### Finding the share of Ni replaced by Co that gives VNi4Mo (C2/m) a chosen mean nearest-neighbour distance

We look for the share of Ni replaced by Co that brings the mean nearest-neighbour distance of VNi4Mo (C2/m) to 2.5326 Å, with a tolerance of 0.0010 Å, using revPBE calculations in SIESTA. The set of available settings is limited to 0, 25, 50 and 100 %.

We start at 50 %, which gives 2.5385 Å.
The value is too high. A second run, at 100 %, is needed to see which direction helps, and it gives 2.5319 Å.
That is within the tolerance, so the search finishes after two runs.